The task is to find, among 14 crystals that contain lead, a crystal whose maximum instantaneous d-shell moment is 1.653 μB within 0.100 μB. Each candidate is calculated in turn with PBEsol+DMFT, using w2dynamics 1.1.5 on the bands of Quantum ESPRESSO 7.5. The structures used here come from an earlier relaxation with r2SCAN. DMFT describes the paramagnet at 600 K.

From earlier calculations, the candidates have the following maximum lasting d-shell moments:

```
candidate           structure  max. lasting moment of a d shell (μB)
Ti2Pb2O5               P4/mmm                                   0.11
Fe2SnPb3                 Fmm2                                   2.27
Fe2Sn3Pb                 Fmm2                                   1.72
SrCuPbO3                 C2/c                                   0.10
RhPb                NiAs type                                   0.04
Mn4Co8Pb3Sb             Pm-3m                                   3.69
VPb2O4                 I4/mmm                                   0.71
TiPbS3       cubic perovskite                                   0.03
NbPbO3       cubic perovskite                                   0.20
Mn4Co8PbSb3             Pm-3m                                   3.62
Fe3Pb                    P4mm                                   2.26
FePb                   P6/mmm                                   2.11
TaFePb2O6                Pmm2                                   4.67
NbPb2O4                I4/mmm                                   0.16
```

The choice of candidate rests on a trend from earlier results for crystals that contain lead. Those with a larger maximum lasting d-shell moment mostly show a larger maximum instantaneous d-shell moment. For the first candidate, Fe3Pb, the result is 2.575 μB. Above the target: the next choice is VPb2O4, with a smaller maximum lasting d-shell moment of 0.71 μB, giving 1.594 μB. The match is within the tolerance, so the search over crystals is complete.